For Ca3V2O8 (C2/m), we want to find the strain along [010] under uniaxial stress at which the volume per atom comes to 12.91 Å³, within 0.01 Å³. We answer this with calculations using r2SCAN in VASP 6.6.1. The settings available to us are limited to -2.25, -1.5, -0.75 and 0 %, so the search has to stay within these values.

The search starts at 0 %, where the result is 12.99 Å³.

The value so far is too high. We know that stretching a crystal usually gives it more volume, so the next setting should lie on the side this points to. We try -0.75 %, which gives 12.95 Å³.

A linear estimate from the last two runs puts the target at about -1.50 %. The nearest setting we can use is -1.5 %, which gives 12.91 Å³.

This is close enough to the target of 12.91 Å³, so the search ends after three runs.